### Finding the pressure at which SiGe (P3m1) reaches a target volume per atom

The task is to find the pressure at which SiGe (P3m1) has a volume per atom of 20.889 Å³, to within 0.050 Å³. Each run uses PET-OMAD-S in UPET. Runs can only be done at 0, 1, 2 and 3 GPa. Nothing in between is available.

The first run, at 0 GPa, gives 21.274 Å³. So far the result is too high. It is known that pressure lowers the volume per atom. This points to 2 GPa as the next setting, and it gives 20.753 Å³. Between 0 GPa and 2 GPa the value crosses the target, so 1 GPa is tried next, giving 21.004 Å³. The target lies between the results for 1 GPa and 2 GPa, two neighbouring settings, but neither result is within the tolerance. The closest is 1 GPa, with 21.004 Å³. A straight line between the two results reaches 20.889 Å³ at about 1.5 GPa.

The following table summarizes every run so far, in chronological order.

| pressure (GPa) | volume per atom (Å³) |
|---|---|
| 0 | 21.274 |
| 2 | 20.753 |
| 1 | 21.004 |